The question was which of 13 crystals of two elements comes to a density of 12.7 g/cm³, within 0.3 g/cm³. I calculated the density one candidate at a time with LDA in ABINIT 10.8.3.

For every candidate the mean atomic mass was already available, as the table below shows.

| candidate | structure | mean atomic mass (u) |
|---|---|---|
| TiNb | Cmmm | 70.39 |
| NiO2 | P-3m1 | 30.23 |
| TiAu | Pmma | 122.42 |
| PtSb | NiAs type | 158.42 |
| ZrC | rock salt | 51.62 |
| MnIr | R-3m | 123.58 |
| MnO | wurtzite | 35.47 |
| TiO2 | C2/m | 26.62 |
| BaH2 | P6_3/mmc | 46.45 |
| TiAl | WC type | 37.42 |
| BaSi2 | CdI2 type | 64.50 |
| SnO | P4/nmm | 67.35 |
| HgS | P3_221 | 116.33 |

Among crystals of two elements, a higher mean atomic mass has mostly gone with a higher density in earlier results, which helped decide which candidate to try. To begin with I took NiO2, which gave 5.4 g/cm³. That is too low, so next I took a crystal with a higher mean atomic mass: TiAu, whose mean atomic mass is 122.42 u. It gave 12.9 g/cm³. This is therefore the crystal the search was meant to find, reached after two runs.